We search 8 crystals of four elements for one with a minimum direct gap of 1.64 eV. A deviation of up to 0.05 eV is accepted. Each candidate is calculated in turn with MN15 in VASP 6.6.1.

The table below lists the mean atomic mass of each candidate. These values are already known.

| candidate | structure | mean atomic mass (u) |
|---|---|---|
| Ga2Cu2Te3S | C2 | 85 |
| CdCu2GeTe4 | I-42m | 103 |
| AlCd2AgSe4 | I-42m | 84 |
| LiAlCd2Se4 | I-42m | 72 |
| ZnCu2GeTe4 | I-42m | 97 |
| Cu2HgGeTe4 | I-42m | 114 |
| MgCu2GeTe4 | I-42m | 92 |
| AlCd2AuSe4 | I-42m | 96 |

Earlier results for crystals of four elements help here. In them, mean atomic mass and minimum direct gap mostly move in opposite directions. The choice of candidate follows from this. The first crystal tried is AlCd2AgSe4. The result is 3.08 eV. The value lies above the target. So the next candidate should have a higher mean atomic mass. We take Cu2HgGeTe4, whose mean atomic mass is 114 u. The result is 1.63 eV. The result lies within the tolerance. So this is the crystal sought.